Screening of point defects in crystals that contain oxygen for a target change in volume per atom

It is to be found which of 11 point defects in crystals that contain oxygen reaches a change in volume per atom of 2.73 % to within 0.40 %. For this, PBEsol calculations in the unnamed code are run on one candidate at a time. Values of distance to the site's neighbours from earlier calculations are given below for each candidate.

```
candidate  crystal structure                                                                defect  mean distance to neighbours (Å)
ReO3                  P6_322  Nb-doped, +1.5% biaxial strain in the (0001) plane, cell of 24 atoms                            1.972
MgAl2O4               spinel                                                              3.12% Se                            2.367
Sr3MoO6               P2_1/c                                            Se-doped, cell of 40 atoms                            2.628
TiNiO3                   R-3                                            In-doped, cell of 40 atoms                            2.142
GaInO3              P6_3/mmc                                            As-doped, cell of 30 atoms                            2.474
Bi2SeO2               I4/mmm                                            Li-doped, cell of 25 atoms                            2.050
ZnAg2O4             I4_1/amd                                             B-doped, cell of 28 atoms                            1.508
CrReO4                 P-43m                                                               6.25% N                            1.813
ScFeBi2O6                 R3                                                              4.17% Cl                            2.859
Si3CO8                    C2                                            Al-doped, cell of 48 atoms                            1.747
SiO2                  P3_221                                            Mg-doped, cell of 27 atoms                            1.914
```

In choosing candidates, use is made of earlier results for point defects in crystals that contain oxygen, in which a larger change in volume per atom was mostly found where the distance to the site's neighbours was larger. A first calculation was made for B-doped ZnAg2O4, giving −3.22 %. To bring the result up, a candidate with a larger distance to the site's neighbours is needed. The next calculation is for Li-doped Bi2SeO2, with a distance to the site's neighbours of 2.050 Å, and gives −0.52 %. The linear estimate based on the last two results is a distance to the site's neighbours of about 2.702 Å. Since Se-doped Sr3MoO6, with 2.628 Å, comes nearest among the remaining candidates, it was chosen, and 3.40 % was found. A linear estimate from the last two results places the target near a distance to the site's neighbours of 2.529 Å. The closest remaining candidate is As-doped GaInO3, at 2.474 Å, for which 5.96 % was obtained. Contrary to the rule of thumb, As-doped GaInO3 gave a value further from the target, which shows that the distance to the site's neighbours does not decide the matter alone. The search was then continued. Since the result was too high, In-doped TiNiO3 was chosen next for its smaller distance to the site's neighbours of 2.142 Å. A value of 2.37 % was obtained. This crystal is therefore taken to be the one sought, and the search is concluded after five runs.